### The density of states near the Fermi level across crystals of space group P-3m1 and how to hit a target

Using ABINIT 10.8.3 with PBEsol, we calculate the density of states near the Fermi level of 16 crystals of space group P-3m1 one at a time until one comes within 0.02 states/eV per atom of 0.36 states/eV per atom. For reference, the following table lists the mean nearest-neighbour distance of each candidate, taken from earlier calculations.

| candidate | mean nearest-neighbour distance (Å) |
|---|---|
| NbAlSiC | 2.277 |
| HfTi2C2N | 2.166 |
| TiNbAlC | 2.315 |
| Ta2VC3 | 2.159 |
| Be2PbP2 | 2.370 |
| ZrTi2WN4 | 2.151 |
| Hf2TaC3 | 2.261 |
| PdPtTe2 | 2.789 |
| Ta2CrC3 | 2.147 |
| CaAl2Pb2 | 2.884 |
| NbRuN2 | 2.107 |
| Ta2WC3 | 2.200 |
| Cd3TeSe2 | 2.849 |
| Ti2TaC2N | 2.149 |
| CaAl2Ge2 | 2.629 |
| CaAl2Si2 | 2.599 |

Earlier results for crystals of space group P-3m1 show that those with a larger mean nearest-neighbour distance mostly have a lower density of states near the Fermi level, which helps guide the choice here.

Starting with CaAl2Pb2, the calculation gives 0.20 states/eV per atom. Too low, so a smaller mean nearest-neighbour distance is called for. The next choice is CaAl2Si2, at 2.599 Å, and it yields 0.15 states/eV per atom. Here the trend fails: CaAl2Si2 lands further from the target, so factors other than the mean nearest-neighbour distance must play a part. The search goes on. With the result below the target, we try Ta2WC3, whose mean nearest-neighbour distance of 2.200 Å is smaller. Its result is 0.37 states/eV per atom. That makes it the crystal the search was after, and it ends after three runs.